The task is to tune the thickness of a film with (110) faces for Al2CoRu (P4/mmm) until its density of states near the Fermi level is 1.4 states/eV per atom, give or take 0.1 states/eV per atom. Each run is a PBE calculation in CP2K. Before these calculations, the structures had been relaxed with PBEsol. The available settings are 4.1, 6.2, 8.2 and 10.3 Å. No other values can be run.

First run: 8.2 Å. Result: 0.9 states/eV per atom. The result lies below the target. To see which way to move, we run at 4.1 Å. The value there is 1.4 states/eV per atom. This meets the target of 1.4 states/eV per atom. The search took two runs.